For Mn3Ge (Cu3Au type), we look for the biaxial strain in the (111) plane that brings the density to 7.18 g/cm³, to within 0.01 g/cm³, using r2SCAN calculations in VASP. Runs can be done only at -0.8, 0, +0.8 and +1.6 %, and at no other settings.

Run one is at 0 % and comes out at 7.27 g/cm³. The value so far is too high. Since stretching a crystal usually lowers its density, the next run uses +1.6 %, which gives 7.09 g/cm³.

Drawing a straight line through the last two results puts the target near +0.80 %. We run the nearest available setting, +0.8 %, and get 7.18 g/cm³. Close enough to 7.18 g/cm³, so no further runs are needed.